Screening of crystals that contain tungsten for a target maximum zone-centre phonon frequency without LO shift

The 15 candidates are crystals that contain tungsten, and the aim is a maximum zone-centre phonon frequency without LO shift of 1015 cm⁻¹ within 30 cm⁻¹. Calculations use MACE-MPA-0 in MACE 0.3.16, one candidate per run.

Earlier calculations give the following values of mean nearest-neighbour distance for the candidates.

| candidate | structure | mean nearest-neighbour distance (Å) |
|---|---|---|
| WMo7N8 | P-6m2 | 2.159 |
| Ta3Al5W2 | P4/mmm | 2.783 |
| TaW | Cmmm | 2.791 |
| Ti2CoWSi4 | Pm | 2.393 |
| Co3Ru2W | P3m1 | 2.543 |
| TaVWC3 | Imm2 | 2.127 |
| WMo2Si6 | C222 | 2.544 |
| Ti3WSi2Ge2 | Pmmm | 2.587 |
| NbWO5 | I4mm | 1.918 |
| WSiO5 | I4mm | 1.731 |
| Sr2WO4 | I4/mmm | 2.156 |
| CrW3O12 | Pmmm | 1.901 |
| Pt2W | I4/mmm | 2.751 |
| AlGaW4C2 | P-6m2 | 2.273 |
| CrWN | P4/nmm | 2.000 |

The choice was guided by earlier results for crystals that contain tungsten: where the mean nearest-neighbour distance is larger, the maximum zone-centre phonon frequency without LO shift is mostly lower.

For Pt2W, taken first, the maximum zone-centre phonon frequency without LO shift is 154 cm⁻¹. The result is too low, so a crystal with a smaller mean nearest-neighbour distance is taken next: WSiO5, with 1.731 Å. It gives 1000 cm⁻¹. The crystal sought has been found.